### A target bulk modulus among crystals that contain caesium

Using PBEsol in VASP, we calculate the bulk modulus of 13 crystals that contain caesium one at a time until one comes to 186 GPa, within 1 GPa. Earlier calculations provide the mean nearest-neighbour distance of every candidate. We collect them in the following table.

| candidate | mean nearest-neighbour distance (Å) |
|---|---|
| CsBiS2 (R-3m) | 2.990 |
| CsTlICl (P4mm) | 3.182 |
| CsRb3Cl4 (Im-3m) | 3.415 |
| CsYS2 (R-3m) | 2.917 |
| CsSrBrCl2 (P4mm) | 3.003 |
| Cs2AgBiBr6 (Fm-3m) | 3.002 |
| Cs2InAgF6 (Fm-3m) | 2.345 |
| CsK3Au4 (Im-3m) | 3.434 |
| Cs2Ge2Br3Cl3 (Cm) | 2.750 |
| CsCaBr3 (cubic perovskite) | 3.057 |
| CsLiNb2O6 (P4/mmm) | 2.167 |
| CsZnAs (P-6m2) | 2.888 |
| Cs3RbBr4 (Im-3m) | 3.648 |

Among crystals that contain caesium, a larger mean nearest-neighbour distance has mostly gone together with a lower bulk modulus in earlier results. This helps us decide which candidate to try.

Starting with CsZnAs, we get 33 GPa. The value is too low. CsLiNb2O6 has a smaller mean nearest-neighbour distance, namely 2.167 Å, so it comes next, giving 186 GPa. This is the crystal we were looking for, and the search ends here.